Which of 14 crystals that contain indium has a formation energy of −1.5552 eV/atom, within 0.0600 eV/atom? The formation energy is calculated for one candidate at a time, with r2SCAN in VASP.

Values of the mean nearest-neighbour distance from earlier calculations are given below for all candidates.

| candidate | structure | mean nearest-neighbour distance (Å) |
|---|---|---|
| Zr2InC | P6_3/mmc | 2.5228 |
| Sc2Al2InN5 | C2/m | 2.1153 |
| Ga2InBi2P | I-4m2 | 2.6283 |
| YSc2InN4 | Pmmm | 2.3066 |
| Mg2InPd | F-43m | 2.8710 |
| In6AsN5 | P31m | 2.2011 |
| LaSc4InN6 | C2/m | 2.2126 |
| La5In3 | P6_3/mcm | 3.3427 |
| In3AgP2Te2 | P-4m2 | 2.6534 |
| AlGaInSbAs2 | Pm | 2.5291 |
| LaLuIn2O6 | I-42m | 2.1651 |
| Al5In3As4P4 | P1 | 2.4340 |
| AgInTe2 | R-3m | 3.0000 |
| AgInTe2 | P-4m2 | 2.7940 |

Earlier results for crystals that contain indium show that those with a larger mean nearest-neighbour distance mostly have a higher formation energy. This was used to guide the choice of candidates. For the first candidate, AgInTe2 (P-4m2), a value of −0.3669 eV/atom is found. With the result too high, LaSc4InN6 is taken next, as its mean nearest-neighbour distance of 2.2126 Å is smaller. It gives −1.6240 eV/atom. The last value lies below the target. Moving to a larger mean nearest-neighbour distance, YSc2InN4 (2.3066 Å) is calculated, and −1.5369 eV/atom is obtained. The target of −1.5552 eV/atom is matched within the tolerance by this crystal, and the search was closed after three runs.